We searched among 12 crystals that contain silver for one with a density of 4.558 g/cm³, within 0.400 g/cm³, calculating the density with PBE in VASP for one candidate at a time. The mean atomic mass of each candidate is already known and is listed in the following table.

```
candidate     structure  mean atomic mass (u)
Zn2Ag3            Pm-3m                  90.9
Ta2Ag      antifluorite                 156.6
AgSnCl2           P-3m1                  74.4
InAg2              C2/m                 110.2
Ta3Ag          P6_3/mmc                 162.7
Mn3Ag             Fm-3m                  68.2
BeAg2F6           Fm-3m                  37.6
AgRh4            P4/mmm                 103.9
K4Ag              Pm-3m                  52.9
NbAg3            P6/mmm                 104.1
AgPd2          fluorite                 106.9
Be3AgS4           I-43m                  32.9
```

Earlier results for crystals that contain silver link a higher mean atomic mass to a higher density in most cases, and this tendency served as a guide in choosing among them.

The first candidate, AgRh4, gives a density of 8.857 g/cm³. The value exceeds the target, and we therefore selected K4Ag, whose mean atomic mass of 52.9 u is lower. Its calculation gives 1.069 g/cm³. A straight line through the last two results puts the target at a mean atomic mass of about 75.7 u. Of those left, AgSnCl2 comes nearest (74.4 u), and it gives 4.520 g/cm³. Its value matches the target of 4.558 g/cm³ within the tolerance, so this is the crystal that was sought.